**Finding a chosen effective hole mass in one of the crystals that contain bismuth**

Search over 10 crystals that contain bismuth. Target effective hole mass: 5.762 mₑ within 0.070 mₑ. Each candidate is a separate PBE calculation in CP2K. Before these calculations, the geometries were relaxed with PBEsol. For each candidate, the band gap is already known from earlier calculations. The values are:

| candidate | band gap (eV) |
|---|---|
| Li2VBiO6 (R3) | 1.2 |
| Sc3BiO6 (R32) | 3.2 |
| ZrPbBi2O6 (Pmm2) | 0.9 |
| Cs3Bi7Se12 (Cm) | 0.6 |
| Bi2SO2 (I4/mmm) | 0.8 |
| Y3BiSe2O4 (Amm2) | 1.8 |
| HfPbBi2O6 (Pmm2) | 0.8 |
| Al2FeBiO6 (R3) | 0.9 |
| SrCaMg4Bi4 (P2/m) | 0.6 |
| TaPb2BiO6 (Pmm2) | 1.3 |

The search relies on earlier results for crystals that contain bismuth. In these, the effective hole mass is mostly larger where the band gap is larger. The first candidate is Cs3Bi7Se12. Its effective hole mass comes out as 0.302 mₑ. That is too low. Next comes a crystal with a larger band gap: Sc3BiO6, at 3.2 eV. It gives 5.740 mₑ. This is the crystal that was looked for. The search ends here.